Which strain along [0001] under uniaxial stress brings the volume per atom of In2SeS (R3m) to 27.49 Å³, within 0.03 Å³? PET-OMat-S+D3(BJ) calculations in UPET are made at several settings to find out. The available settings are limited to -1.5, -0.75, 0, +0.75 and +1.5 %.

The first run, at 0 %, gives 27.77 Å³. It is known that stretching a crystal usually gives it more volume. The value so far being too high, -0.75 % was chosen next and gave 27.63 Å³. By a straight line through the two latest values, the target lies at about -1.50 %. At -1.5 %, the nearest setting, the result is 27.47 Å³. This meets the target of 27.49 Å³ within the tolerance, and the search stops after three runs.

Below, each run appears in the order in which it was made.

| strain (%) | volume per atom (Å³) |
|---|---|
| 0 | 27.77 |
| -0.75 | 27.63 |
| -1.5 | 27.47 |